We calculate the density of 10 crystals that contain oxygen one by one with LDA in ABINIT until one reaches 9.52 g/cm³ within 0.10 g/cm³. We already know the mean atomic mass of all candidates, as the following table shows.

| candidate | structure | mean atomic mass (u) |
|---|---|---|
| Sc2CO | P-6m2 | 29.48 |
| BaTiO3 | cubic perovskite | 46.64 |
| Sr2ZrTiO6 | P4mm | 41.03 |
| Sr3CdO4 | Pm-3m | 54.91 |
| PbO2 | rutile | 79.73 |
| AlPO4 | P3_121 | 20.33 |
| CaZrO3 | cubic perovskite | 35.86 |
| ZrTi3O8 | P2/m | 30.23 |
| Mg3ZnO4 | P3m1 | 25.29 |
| SiO2 | rutile | 20.03 |

Among crystals that contain oxygen, a higher mean atomic mass mostly goes with a higher density, according to earlier results. The search uses this to pick candidates.

The search begins with SiO2. Its density is 4.37 g/cm³.

We are below the target and move to a higher mean atomic mass: PbO2, at 79.73 u, yields 9.58 g/cm³.

With this result the crystal matches 9.52 g/cm³, and the search stops after two runs.